Problem: find the biaxial strain in the (100) plane at which the volume per atom of Ga3AlAs4 (Pmm2) reaches 23.5 Å³ within 0.1 Å³. The volume per atom is calculated with PBE in GPAW. Runs can be performed at -2, -1, 0, +1 and +2 %, and at no other setting.

A first calculation at 0 % returns 23.9 Å³. It is known that stretching a crystal usually gives it more volume. With the present value too high, the next run uses −2 % and gives 23.2 Å³.

A straight line through the two most recent runs puts the target at roughly −1.1 %. The next run uses −1 %, the closest possible setting, and yields 23.5 Å³. With this result the target of 23.5 Å³ is reached within the tolerance, and the search stops.